# Search over biaxial strain in the (001) plane for a chosen minimum optical phonon frequency of Li2O (antifluorite)

Aim of these runs: find the biaxial strain in the (001) plane at which the minimum optical phonon frequency of Li2O (antifluorite) comes to 410 cm⁻¹ within 3 cm⁻¹. Method: PBEsol, program: Quantum ESPRESSO. My calculations are restricted to 0, +1.2, +2.4 and +3.6 %, so the answer has to come from those runs.

I start at 0 %, which gives 446 cm⁻¹.

With the first run at an end of the range and its value too high, only settings on one side remain. I tried +2.4 % and got 409 cm⁻¹.

The result matches the target of 410 cm⁻¹ closely enough, so I end the search.